Which of 10 films that contain palladium has a maximum atomic spin moment of 0.848 μB, to within 0.100 μB? The maximum atomic spin moment is calculated with PBEsol in the unnamed plane-wave code, one candidate at a time.

From earlier calculations, the candidates have the following values of density of states near the Fermi level.

| candidate | crystal structure | film | DOS within 0.2 eV of the Fermi level (states/eV per atom) |
|---|---|---|---|
| CoPd(11-20) | WC type | 6.6 Å | 1.315 |
| MnPdGe(10-10) | P-62m | 10.1 Å | 0.459 |
| FePd(10-10) | R-3m | 5.4 Å | 0.920 |
| Fe3NiPdPt(010) | Amm2 | 3.7 Å | 0.856 |
| Mn2FeCoPd2Si2(110) | – | 8 Å, Co at the surface | 0.615 |
| NiPd(110) | P4/mmm | 5.7 Å | 1.747 |
| CoNiPd(11-20) | P3m1 | 5.2 Å | 1.206 |
| V8Ni5Pd5(001) | – | 7 Å, Ni at the surface | 1.108 |
| Mn2NiPd(110) | P4/mmm | 6.1 Å | 0.640 |
| MnCrNiPd(110) | – | 8 Å, Cr at the surface | 1.234 |

For films that contain palladium, earlier results link a higher density of states near the Fermi level with a smaller maximum atomic spin moment in most cases. That trend steers the choice of candidate.

The search starts with CoPd(11-20), whose maximum atomic spin moment comes out at 1.990 μB. Too high. The next candidate should have a higher density of states near the Fermi level, so NiPd(110) (1.747 states/eV per atom) is tried. It gives 0.892 μB. The crystal matches the target of 0.848 μB, so no further crystals need checking.